## Screening crystals that contain caesium for a chosen band gap

One at a time, 14 crystals that contain caesium are calculated with HSE03 in VASP until one has a band gap of 1.02 eV, within 0.20 eV. These calculations use structures previously relaxed with PBE.

For all candidates the mean atomic mass is known beforehand:

```
candidate                   mean atomic mass (u)
Cs3Br2Cl (P-6m2)                            99.0
CsPbCl3 (cubic perovskite)                  89.3
CsPbBr3 (cubic perovskite)                 116.0
Cs3Sb (Fm-3m)                              130.1
Cs2AlCuBr6 (Fm-3m)                          83.6
CsInCl3 (P6_3/mmc)                          70.8
CsRbClF (P4mm)                              68.2
Cs2RbLaCl6 (Fm-3m)                          70.3
Cs2GePbI6 (P4/mmm)                         130.7
Cs3HBr2 (P-6m2)                             93.3
Cs5ICl4 (P4/mmm)                            93.3
Cs2LiYCl6 (Fm-3m)                           57.4
CsMgCl3 (P6_3/mmc)                          52.7
CsPbBr2Cl (P4/mmm)                         107.1
```

Among crystals that contain caesium, a higher mean atomic mass mostly goes with lower values of band gap, according to earlier results. The search uses this.

The first candidate is Cs2RbLaCl6, with a band gap of 5.86 eV. The value is too high, so Cs3Sb is tried next for its higher mean atomic mass of 130.1 u. It gives 1.03 eV. This crystal is the one looked for, found after two runs.